## Finding a crystal with a given elastic constant C11 among crystals that contain silicon

We seek, among 16 crystals that contain silicon, a crystal with an elastic constant C11 of 170.2 GPa. A deviation of 10.0 GPa is accepted. Each candidate is calculated separately with PET-OMat-S, using UPET.

The volume per atom of each candidate is known from earlier calculations. The values are listed below.

| candidate | volume per atom (Å³) |
|---|---|
| Ta6AlSiC4 (P-6m2) | 13.18 |
| TiNi6Si4 (P-6m2) | 11.99 |
| Si5Sn3 (P-43m) | 25.79 |
| HfPtSi (half-Heusler) | 18.85 |
| VSiC2 (P6_3mc) | 11.13 |
| Ba3SrSi8 (R32) | 25.33 |
| MgAg2SiSe4 (I-42m) | 25.82 |
| TiMoSi2 (P-6m2) | 15.00 |
| Si5C (I-4m2) | 16.65 |
| Al2Si2O7 (Fd-3m) | 8.52 |
| NiSi2 (fluorite) | 13.34 |
| Si7C (P-43m) | 17.52 |
| TiSiC2 (P-4m2) | 11.96 |
| Si3GePb2 (P-6m2) | 27.79 |
| Co3Ir2Si10 (R-3m) | 13.99 |
| Ta3Co3SiGe2 (P-6) | 13.96 |

For crystals that contain silicon, earlier results indicate that the volume per atom and the elastic constant C11 tend to move in opposite directions. This informs which candidate to try. The first candidate is TiMoSi2. Its elastic constant C11 comes out as 201.7 GPa. This is too high. The next candidate should have a larger volume per atom. We take Si7C, with a volume per atom of 17.52 Å³. It gives 167.1 GPa. This is the crystal we were looking for.